Calculations with the unnamed code, using PBEsol, are performed candidate by candidate in order to find which of 10 crystals that contain gold has a bulk modulus of 172.47 GPa, within 3.00 GPa. The table below lists the formation energy of each candidate, taken from calculations carried out previously.

\begin{tabular}{lrr}
\hline
candidate & structure & formation energy (eV/atom) \\
\hline
MgAu2P & Cmcm & -0.229 \\
Ag3Au2 & R-3m & -0.036 \\
CuAu7 & Fm-3m & 0.003 \\
InAgAuSb & P3m1 & -0.094 \\
InCuAuSb & P3m1 & -0.117 \\
AuSi & NiAs type & 0.082 \\
Ag7AuSn & Imm2 & -0.037 \\
AuPtSn8 & C222 & -0.231 \\
Au2HgSiTe4 & I-42m & -0.023 \\
Cu2AuSn & Amm2 & -0.016 \\
\hline
\end{tabular}

In earlier results for crystals that contain gold, the formation energies and bulk moduli have mostly risen together, a higher formation energy usually meaning a higher bulk modulus. The selection follows this pattern. The first candidate is Ag7AuSn, whose bulk modulus comes out at 115.78 GPa. This is too low, so a crystal with a higher formation energy is taken next: CuAu7, whose formation energy is 0.003 eV/atom. It gives 172.05 GPa. This crystal therefore meets the requirement, and the search is complete.